Task: find the biaxial strain in the (0001) plane at which the density of Al4Te2SeS (P3m1) reaches 3.63 g/cm³, within 0.01 g/cm³. We answer this with PBE+D3(BJ) calculations in VASP 6.6.1. The available settings are -1.6, -0.8, 0, +0.8 and +1.6 %. No other values can be used.

The first run is at -0.8 %. It gives 3.75 g/cm³. The current value is too high. Because stretching a crystal usually lowers its density, the next setting is +0.8 %. This run gives 3.67 g/cm³. From the last two runs, a straight line points to about +1.60 %. We use +1.6 %, the nearest available setting. The result is 3.63 g/cm³. The result is within the tolerance. The search is done.

Here are all the runs, listed in the order in which they were done.

```
strain (%)  density (g/cm³)
-0.8                   3.75
0.8                    3.67
1.6                    3.63
```